We have 8 crystals of space group P4/mmm and want the one whose elastic constant C11 is 135 GPa, give or take 4 GPa. Each candidate is calculated separately with PET-OMAD-S in UPET 0.3.1.

For each candidate, the mean nearest-neighbour distance is known from earlier work. The table lists them.

```json
[
  {"candidate": "Zn2CuAg", "mean nearest-neighbour distance (Å)": 2.568},
  {"candidate": "NbW3", "mean nearest-neighbour distance (Å)": 2.755},
  {"candidate": "CaMg2AsN", "mean nearest-neighbour distance (Å)": 2.340},
  {"candidate": "CsIn4Se3", "mean nearest-neighbour distance (Å)": 3.051},
  {"candidate": "LuYTl6", "mean nearest-neighbour distance (Å)": 3.286},
  {"candidate": "Cu4BN2Cl", "mean nearest-neighbour distance (Å)": 1.860},
  {"candidate": "NaLiSc2Se4", "mean nearest-neighbour distance (Å)": 2.666},
  {"candidate": "Li2Mg3As2Se", "mean nearest-neighbour distance (Å)": 2.664}
]
```

Among crystals of space group P4/mmm, a larger mean nearest-neighbour distance has mostly gone together with a lower elastic constant C11 in earlier results, and we can use that to pick candidates. The calculation for Li2Mg3As2Se, the first candidate, gives 86 GPa. The result is below the target, so I moved to a crystal with a smaller mean nearest-neighbour distance, namely Zn2CuAg (2.568 Å). That gives 133 GPa. So this crystal is the one, found after two runs.